GaCu6Sn (P-6m2): finding the share of Cu replaced by Ag that gives the wanted density

At what share of Cu replaced by Ag does the density of GaCu6Sn (P-6m2) reach 9.173 g/cm³, within 0.030 g/cm³? We answer this with PET-OMat-S calculations in UPET. Only a fixed set of settings can be run: 0, 33.3, 66.7, 83.3 and 100 %.

At 100 %, the first run gives 9.361 g/cm³. Since the first setting was at the end of the list and gave a value that is too high, the remaining settings all lie on one side. We take 66.7 %. The result is 9.170 g/cm³. This is close enough to the target of 9.173 g/cm³, and we stop after two runs. If we interpolate between the runs, the value hits exactly 9.173 g/cm³ at about 67.2 %.